An electron affinity of 4.3 eV, within 0.1 eV, is sought among 9 single layers that contain sulfur. For this purpose, the candidates are calculated individually with VASP at the HSEsol level. The geometries were not relaxed in these calculations but had been optimized earlier with PBEsol.

Earlier calculations provide the band gap of every candidate, as summarised in the table below.

| candidate | band gap (eV) |
|---|---|
| Bi4Sb2S9 | 1.2 |
| HfS3 | 1.8 |
| Hf4Se3S5 | 1.3 |
| Cu2MoS4 | 2.2 |
| Bi2S3 | 2.1 |
| Hf4PtSnS12 | 2.1 |
| Bi4Sb2Te4S5 | 1.0 |
| Ge4Se3S | 1.4 |
| Hf2TiS6 | 1.3 |

Among single layers that contain sulfur, earlier results indicate that the electron affinity is mostly smaller where the band gap is larger. This trend was used in selecting candidates.

The search is started with Bi4Sb2S9, which gives 5.2 eV. With the result above the target, HfS3 is selected next for its larger band gap of 1.8 eV. This yields 4.7 eV. A crystal with a larger band gap is required because the result lies above the target. Bi2S3, with a band gap of 2.1 eV, is calculated next and gives 4.3 eV. This crystal is thus the one sought, and no further candidates were calculated. In total, three runs were made.